At which biaxial strain in the (0001) plane does ScAlN2 (R-3m) reach a transverse speed of sound of 6.39 km/s, within 0.01 km/s? We answer that by running PBEsol calculations in Quantum ESPRESSO. Keep in mind that the choices are -2.4, -1.6, -0.8 and 0 %. We can't do a run at any other setting.

We start at 0 % and get 6.20 km/s.

Too low on the first try, and that was at the end of the range, so there is nothing further in that direction. We go to -0.8 %, which comes out at 6.30 km/s.

A straight line through the last two runs hits the target at about -1.52 %. The nearest setting we can use is -1.6 %, which gives 6.39 km/s.

So we're within the tolerance, and that ends the search.